This search looks for the biaxial strain in its plane that gives TaNbSb2S8 (single layer) a minimum optical phonon frequency of 30.67 cm⁻¹. The tolerance is 0.80 cm⁻¹. Each run uses PET-OMAD-S in UPET. Settings are fixed in advance. They are -1, -0.5, 0 and +0.5 %, and runs are possible at these only.

The opening run uses 0 %. It yields 25.94 cm⁻¹. That is too low. The direction is not yet known. A second run goes at −0.5 %. It gives 30.31 cm⁻¹. The target is met. The search ends here, after two runs.